For Si3N4 (P6_3/m), the question is at which strain along [0001] under uniaxial stress the minimum direct gap reaches 4.393 eV, within 0.020 eV. Calculations with PBEsol in GPAW answer it one run at a time. The calculations can only be carried out at a fixed set of settings, namely -1.5, -0.75, 0, +0.75 and +1.5 %.

The first run, at +0.75 %, gives 4.283 eV.

The value is below the target, but from one run we cannot yet tell which way the setting should change. A second run at −0.75 % gives 4.494 eV.

A straight line through the last two runs reaches the target at about −0.03 %. The nearest available setting is 0 %, which gives 4.389 eV.

That result lies within the tolerance, and the search ends here, after three runs.